## Tuning Al3InO6 (Cm) to a wanted volume per atom by varying the biaxial strain in the (100) plane

The question is at which biaxial strain in the (100) plane the volume per atom of Al3InO6 (Cm) reaches 10.38 Å³, within 0.01 Å³. I answered it with PBEsol calculations in VASP. For this one, runs can be done at -2.25, -1.5, -0.75 and 0 % and nowhere in between.

The run at -1.5 % is the starting point, and it yields 10.46 Å³.

The value so far is too high. Since stretching a crystal usually gives it more volume, the next setting to try is -2.25 %, and that gives 10.39 Å³. The result is within the tolerance around the target, which ends the search after two runs.